Target: a density of 1.4 g/cm³, within 0.1 g/cm³, among 15 crystals of space group Pm-3m that contain phosphorus. Candidates are calculated one at a time with PBE in VASP 6.6.1.

The table lists the mean atomic mass of each candidate, known beforehand.

\begin{tabular}{lr}
\hline
candidate & mean atomic mass (u) \\
\hline
Si4P & 28.7 \\
Ca3AsP & 45.2 \\
PtP4 & 63.8 \\
Ti3SbP & 59.3 \\
GeSnP6 & 47.1 \\
Mn3P2 & 45.4 \\
Ba3AlP & 94.0 \\
Yb3BP3 & 89.0 \\
B3P & 15.9 \\
Sr3RhP & 79.3 \\
InP & 72.9 \\
Al3P5 & 29.5 \\
Zr3PN3 & 49.5 \\
K3RuP & 49.9 \\
In3P4 & 66.9 \\
\hline
\end{tabular}

Earlier results for crystals of space group Pm-3m that contain phosphorus show that those with a higher mean atomic mass mostly have a higher density. This guides the choice of candidates.

Candidate 1, Si4P: density 2.4 g/cm³. A candidate with a lower mean atomic mass should bring the value down. The next one is B3P, whose mean atomic mass is 15.9 u, and it gives 1.4 g/cm³. This crystal matches the target of 1.4 g/cm³. The search ends after two runs.